## Search among films with (11-20) faces for a wanted ionisation energy

Calculations with PBE (PySCF) were run on one candidate after the other to find which of 11 films with (11-20) faces has an ionisation energy of 5.305 eV, with a tolerance of 0.040 eV. The geometries used here come from an earlier relaxation with PBEsol.

Each candidate's band gap has been obtained in earlier calculations. The values are summarised in the following table.

| candidate | crystal structure | film | band gap (eV) |
|---|---|---|---|
| HgCdSe2(11-20) | P3m1 | 6.5 Å | 1.539 |
| AlInSbP(11-20) | R3m | 4.2 Å | 1.714 |
| AlIn2Sb2As(11-20) | P3m1 | 4.4 Å | 1.399 |
| K2BrCl(11-20) | R-3m | 9.0 Å | 4.103 |
| Sn2TeS(11-20) | R-3m | 4.3 Å | 1.113 |
| GeSnTeSe(11-20) | R3m | 4.2 Å | 0.843 |
| AlInP2(11-20) | R3m | 6.0 Å | 0.595 |
| Cd2PCl(11-20) | P3m1 | 8.6 Å | 0.987 |
| Sn2TeSe(11-20) | R-3m | 4.3 Å | 1.074 |
| CdS(11-20) | wurtzite | 6.2 Å | 2.144 |
| In3As2P(11-20) | P3m1 | 4.3 Å | 1.636 |

Among films with (11-20) faces, a larger band gap has mostly gone with a higher ionisation energy in earlier results, and the choice of candidates follows this trend.

For GeSnTeSe(11-20), the first candidate, the result is 4.668 eV. Since the value is below the target, the next choice is CdS(11-20), whose band gap is larger at 2.144 eV. The result is 6.002 eV. Next, AlIn2Sb2As(11-20) is chosen, since its band gap of 1.399 eV lies nearest to 1.464 eV, where a straight line through the last two results meets the target. It gives 4.948 eV. A straight line through the last two results puts the target at a band gap of about 1.651 eV. Of the remaining candidates, In3As2P(11-20) comes nearest (1.636 eV) and gives 5.100 eV. The linear estimate based on the last two results is a band gap of about 1.956 eV. Of the candidates not yet calculated, AlInSbP(11-20) (1.714 eV) lies nearest and yields 5.341 eV. Hence this crystal is the one being looked for, and no further candidates need to be examined.